Goal: the share of Se replaced by S where MoSe2 (single layer)'s mean nearest-neighbour distance comes to 2.463 Å, within 0.004 Å. Calculations are done with GFN1-xTB in tblite. The available settings are 0, 16.7, 50, 83.3 and 100 %, and no others.

The calculation at 0 % comes first. It gives 2.572 Å. The first value was too high, and it came from an end setting. Only one direction is open. The next run uses 16.7 % and gives 2.519 Å. A linear estimate from the last two runs gives about 34 %. The closest setting we can use is 50 %. The result is 2.493 Å. The last two runs give a straight line. It reaches the target at about 88 %. We run at 83.3 %, the nearest setting, and get 2.469 Å. The direction was right, but the step was too short. So we go on to 100 %. The result is 2.460 Å. That is close enough. The search took five runs.